The task was to identify, among 14 crystals that contain zirconium, a crystal with a band gap of 3.831 eV ± 0.200 eV. I calculated candidates one by one using PBE in the unnamed code.

From earlier calculations I already have the formation energy for every candidate, as shown in the following table.

| candidate | structure | formation energy (eV/atom) |
|---|---|---|
| ZrTa2N3 | P-62m | −1.24 |
| ZrHfO4 | P2_1 | −3.44 |
| Zr3HfO8 | C2/m | −3.39 |
| BaCaZr2O6 | P4/mmm | −3.20 |
| CsLaZrHfO6 | Cm | −3.14 |
| Zr2TiPb3O9 | Amm2 | −2.41 |
| ZrNb2Cr2N5 | Imm2 | −0.88 |
| ZrHf3O8 | Amm2 | −3.40 |
| ZrHfO4 | Pc | −3.44 |
| ZrHfTi2Si3Ge | Pm | −0.76 |
| ZrTaN2 | P-6m2 | −1.36 |
| ZrTi3W4Si8 | Pm | −0.37 |
| Zr3Si3N8 | P-6 | −1.05 |
| Zr2GeO6 | C2 | −2.66 |

I guide the choice by a trend seen in earlier results for crystals that contain zirconium: those with a higher formation energy mostly have a smaller band gap. My first calculation was for Zr2TiPb3O9. It gave 2.695 eV. Since the value falls short of the target, I took CsLaZrHfO6, whose formation energy is lower at −3.14 eV/atom. The result was 3.150 eV. To bring the value up, I picked ZrHfO4 (P2_1), with a lower formation energy (−3.44 eV/atom), and got 3.736 eV. This crystal is the one I was looking for.